Using AM05 in SIESTA 5.4.2, we look for the biaxial strain in the (001) plane at which the density of Rb2TeCl6 (Fm-3m) equals 3.05 g/cm³ to within 0.01 g/cm³. Keep in mind that calculations are available only at -3.6, -2.4, -1.2 and 0 %, so the answer has to be one of these settings.

A first run at 0 % gives 2.92 g/cm³. So far the result is too low. Recall that stretching a crystal usually lowers its density. Following that, we try -1.2 % next and obtain 2.96 g/cm³. A straight line through the last two runs reaches the target at about -3.9 %. The nearest available setting is -3.6 %, which gives 3.05 g/cm³. That is close enough to the target of 3.05 g/cm³, and the search ends after three runs.